Among 12 films that contain tellurium, I search for an electron affinity of 4.14 eV within 0.04 eV, using LDA in SIESTA for one candidate after another. The crystal structures had been relaxed with PBE before these calculations. From earlier calculations, I already have the band gap for every candidate:

```
candidate             crystal structure    film  band gap (eV)
Bi2Sb2Te5Se(010)                     Cm   6.4 Å            0.4
Cd2HgTe2Se(010)                    Imm2   9.2 Å            1.0
AuGe2SbTe5(11-20)                  P3m1   4.2 Å            0.3
SnTe(110)                     rock salt   9.0 Å            0.6
Zn3Cd3TeSe3S2(10-10)               P31m  18.9 Å            1.3
ZnTe(11-20)                    wurtzite   6.5 Å            2.3
MgCd2Te3(11-20)                    P3m1   7.0 Å            1.8
Zn2Hg3Te3Se2(11-20)                 R3m   6.7 Å            1.2
MgCdTe2(11-20)                     P3m1   4.6 Å            2.7
Rb2TeCl6(111)                     Fm-3m  12.2 Å            2.6
Mg4Te3Se(010)                        Cm   6.8 Å            2.6
MgCd3HgTe5(100)                    Imm2   7.0 Å            1.4
```

I chose candidates with this in mind: among films that contain tellurium, earlier results show that the electron affinity is mostly smaller where the band gap is larger.

Starting with MgCd2Te3(11-20), I obtain an electron affinity of 3.86 eV.

The last result falls short, so I turn to Zn2Hg3Te3Se2(11-20), whose band gap of 1.2 eV is smaller. This gives 4.17 eV.

Zn2Hg3Te3Se2(11-20) gives 4.17 eV and so meets the target of 4.14 eV, after two runs in all.